### A crystal of specified ionisation energy from films with (010) faces that contain nitrogen

The 10 films with (010) faces that contain nitrogen are searched for an ionisation energy of 6.02 eV, within 0.10 eV, by calculating one candidate at a time with PBEsol in GPAW 26.7.0. For each candidate, the mean nearest-neighbour distance from earlier calculations is as follows.

```
candidate      crystal structure    film  mean nearest-neighbour distance (Å)
NaNO2(010)                  Imm2   5.4 Å                                1.520
Ge2N2O(010)               Cmc2_1   8.7 Å                                1.787
AlBN2(010)                Pmc2_1  15.0 Å                                1.657
ScAlN2(010)                 C2/m   7.6 Å                                2.019
InAlN2(010)               Pna2_1   6.6 Å                                1.902
YScInN3(010)                Imm2   4.7 Å                                2.232
TaNO(010)                 P2_1/c  10.1 Å                                1.983
ZrSiN2F2(010)               Fdd2   4.9 Å                                1.745
BaCSNCl(010)              P2_1/m   4.6 Å                                1.941
Al5InN6(010)                C2/m  13.3 Å                                1.984
```

For films with (010) faces that contain nitrogen, earlier results link a larger mean nearest-neighbour distance mostly to a lower ionisation energy. The search uses this to choose candidates.

The first candidate is TaNO(010), with an ionisation energy of 3.19 eV.

To bring the value up, NaNO2(010) with a smaller mean nearest-neighbour distance (1.520 Å) is calculated next: 6.29 eV.

Since the value is too high, the search moves to a larger mean nearest-neighbour distance: AlBN2(010) (1.657 Å), giving 5.31 eV.

Search ended without a match after three runs. From the results and the search rule, the wanted crystal should have a mean nearest-neighbour distance between 1.520 Å and 1.657 Å, but no untried candidate falls in that range. Closest result: NaNO2(010), at 6.29 eV.